Tuning the band gap of Bi2SeO5 (Aem2) by biaxial strain in the (010) plane

This experiment determines, with r2SCAN+D3(BJ) in the unnamed plane-wave code, the biaxial strain in the (010) plane at which Bi2SeO5 (Aem2) has a band gap within 0.01 eV of 3.54 eV. Calculations can be carried out at the following settings only: 0, +1.5, +3 and +4.5 %.

The first run is made at 0 % and gives 3.39 eV.

Since the result at the extreme setting was already too low, the search continues on the one remaining side with +3 %, which gives 3.54 eV.

This meets the target of 3.54 eV within the tolerance, and the search stops here.